For GaInN2 (P3m1), the maximum zone-centre phonon frequency without LO shift is to be brought to 605.77 cm⁻¹, within 2.00 cm⁻¹, by varying the biaxial strain in the (0001) plane. Calculations with PET-OMat-S in UPET 0.3.1 supply the values. Results can be obtained at -1, 0, +1 and +2 %, but not at intermediate settings.

The first run, at +2 %, gives 599.59 cm⁻¹. A value too low at the extreme setting leaves settings on one side only. Of these, 0 % comes next. Its result is 621.83 cm⁻¹. The last two runs, joined by a straight line, meet the target near +1.4 %. Of the available settings, +1 % is closest. It gives 610.19 cm⁻¹. The search ends without a match. Settings +1 % and +2 % are neighbours, and their results bracket the target of 605.77 cm⁻¹. Neither is within the tolerance. The nearest result is 610.19 cm⁻¹, from +1 %. Linear interpolation places the target at about +1.4 %.